Finding a target maximum zone-centre phonon frequency without LO shift within crystals of space group P-3m1

The search covers 11 crystals of space group P-3m1. Goal: a maximum zone-centre phonon frequency without LO shift of 243 cm⁻¹, within 20 cm⁻¹. Each candidate is run separately with PBE in GPAW.

For each candidate, earlier calculations have already given the mean nearest-neighbour distance:

| candidate | mean nearest-neighbour distance (Å) |
|---|---|
| Ca2HN | 2.479 |
| Mg2PbN2 | 2.277 |
| Ge3TeS2 | 2.778 |
| HfTi2C3 | 2.213 |
| BaCaSi4 | 2.677 |
| Rb3I2Br | 3.641 |
| MgCd2O3 | 2.271 |
| Rb2SnF6 | 2.227 |
| CaMg2N2 | 2.229 |
| CaV2As2 | 2.588 |
| CaMg2Sb2 | 2.945 |

In earlier results on crystals of space group P-3m1, mean nearest-neighbour distances and maximum zone-centre phonon frequencies without LO shift mostly move in opposite directions: a larger mean nearest-neighbour distance, a lower maximum zone-centre phonon frequency without LO shift. That guides the choice. To begin, Rb2SnF6 was calculated. It gives 525 cm⁻¹. Above target, so CaMg2Sb2 is chosen for its larger mean nearest-neighbour distance of 2.945 Å. It yields 241 cm⁻¹. This is the crystal that was looked for.